Targeting a specified mean nearest-neighbour distance in HfTiV4H8 (I-4) through control of pressure

The aim is to find the pressure at which the mean nearest-neighbour distance of HfTiV4H8 (I-4) reaches 1.813 Å, within 0.002 Å. This is determined by a series of PBE calculations in VASP. Calculations are available only at the following settings: 0, 4, 8 and 16 GPa.

At 16 GPa, the initial calculation yields 1.782 Å.
So far the value is too low. It is known that pressure usually brings the atoms closer together. The search therefore moves to 8 GPa, and the result is 1.802 Å.
According to a linear estimate based on the last two runs, the target should be met at about 3.6 GPa. At 4 GPa, the nearest setting that can be used, the result is 1.813 Å.
This agrees with the target of 1.813 Å within the tolerance, and the search ends after three runs.

All runs of this study are tabulated below in the order of their execution.

| pressure (GPa) | mean nearest-neighbour distance (Å) |
|---|---|
| 16 | 1.782 |
| 8 | 1.802 |
| 4 | 1.813 |